### Reaching a set mean nearest-neighbour distance in Ga2InP3 (Cm) by varying the share of P replaced by As

Goal: find the share of P replaced by As at which Ga2InP3 (Cm) has a mean nearest-neighbour distance of 2.445 Å (±0.005 Å). All runs used LDA in SIESTA. Runs are only available at 0, 16.7, 50, 83.3 and 100 %.

A first run at 100 % gives 2.473 Å.

The value from the first run, at the edge of the available settings, is too high. That leaves one direction only, and 83.3 % gives 2.446 Å. That is within the tolerance, so the search stops here.